Task for HfB2 (P6/mmm): tune the pressure until the basal-plane thermal expansion coefficient at 300 K hits 4.0 ×10⁻⁶/K, within 0.1 ×10⁻⁶/K. All runs use PET-OMAD-S in UPET. We can run the calculations only at 0, 2.5, 5 and 10 GPa.

We start at 0 GPa and get 3.0 ×10⁻⁶/K. The first run uses a setting at the edge of the range and falls short. With settings left on one side only, the search moves to 2.5 GPa, which yields 3.4 ×10⁻⁶/K. A straight line through the last two runs reaches the target at about 6.3 GPa. The nearest available setting is 5 GPa, and it gives 4.0 ×10⁻⁶/K. This is within the tolerance, so the search stops here.